Target effective electron mass among sheets that contain antimony

The aim was to find which of 13 sheets that contain antimony had an effective electron mass of 0.505 mₑ, within 0.020 mₑ. The effective electron mass was calculated for one candidate at a time with PBEsol in VASP 6.6.1. Earlier calculations had already given the band gap of every candidate. These values are listed below.

| candidate | band gap (eV) |
|---|---|
| GaSbSe2S | 0.6 |
| BiSb3Te4SeS | 0.6 |
| HgSbSe3 | 0.6 |
| AgSbBr4 | 1.3 |
| Ta2BiSbS4O4 | 2.1 |
| SbPO4 | 4.4 |
| AgBiSb2Se6 | 0.5 |
| Sb2Te2S | 0.8 |
| SbAs3Te3Se3 | 0.6 |
| Sb2SeS2 | 0.8 |
| BiSb3S6 | 0.6 |
| NaSbBr4 | 2.0 |
| InBi2SbS6 | 0.9 |

The choice was guided by earlier results for sheets that contain antimony, in which a larger band gap mostly went with a larger effective electron mass.

The first candidate was InBi2SbS6, with an effective electron mass of 0.196 mₑ. This was too low, so a crystal with a larger band gap came next: AgSbBr4, whose band gap was 1.3 eV. It gave 0.408 mₑ. The result was too low. Next came NaSbBr4, with a larger band gap of 2.0 eV, which gave 0.459 mₑ. Being too low, the result pointed to a larger band gap. Ta2BiSbS4O4 (2.1 eV) was calculated next and gave 0.509 mₑ. This was the crystal that was sought, and the search stopped after four runs.